**Which share of Ge replaced by Si gives the target volume per atom in Ge (diamond)**

For Ge (diamond), the volume per atom is to be brought to 20.38 Å³ within 0.10 Å³ by choosing the share of Ge replaced by Si. Runs use PBE in VASP 6.6.1. Calculations are limited to 0, 37.5, 62.5, 87.5 and 100 %.

A first run is made at 62.5 %. It gives 21.52 Å³. That is too high, and one run does not show which way to go. A second run at 87.5 % gives 20.79 Å³. The step was in the right direction but fell short. A run at 100 % gives 20.44 Å³. That meets the target of 20.38 Å³ within the tolerance, so no further runs are needed.